### Locating a prescribed mean nearest-neighbour distance within a set of crystals of space group P-3m1

Which of 14 crystals of space group P-3m1 has a mean nearest-neighbour distance of 2.7248 Å, within 0.0400 Å? Calculations with r2SCAN+rVV10 in VASP are run for one candidate at a time. The mean atomic mass is already known for every candidate. The table below lists it.

| candidate | mean atomic mass (u) |
|---|---|
| TiTaTe4 | 123.20 |
| Ti3PO2 | 34.43 |
| B2PN | 16.65 |
| WSeS | 98.29 |
| Ti3AsO2 | 41.75 |
| ZnCdTe2 | 108.25 |
| TiTaSe4 | 90.78 |
| Al2Ge2S5 | 39.95 |
| InBN2 | 38.41 |
| CdH2O2 | 29.28 |
| ScAuTe2 | 124.28 |
| Ti3NO2 | 31.60 |
| ZrMoN2 | 53.80 |
| MgZn2O3 | 33.84 |

The choice among candidates rests on a trend seen earlier for crystals of space group P-3m1. There, a larger mean nearest-neighbour distance mostly accompanies a higher mean atomic mass.

1. The search starts with Ti3AsO2, which gives 2.2234 Å.
2. The value falls short of the target, so the search moves to a higher mean atomic mass. The next candidate, WSeS, has 98.29 u. It yields 2.4491 Å.
3. Since the result is too low, a candidate with a higher mean atomic mass is chosen. TiTaTe4 has a mean atomic mass of 123.20 u and gives 2.7814 Å.
4. Since the result is too high, a candidate with a lower mean atomic mass is chosen. ZnCdTe2 has a mean atomic mass of 108.25 u and gives 2.7479 Å.

It meets the target of 2.7248 Å within the tolerance. The search ends after four runs.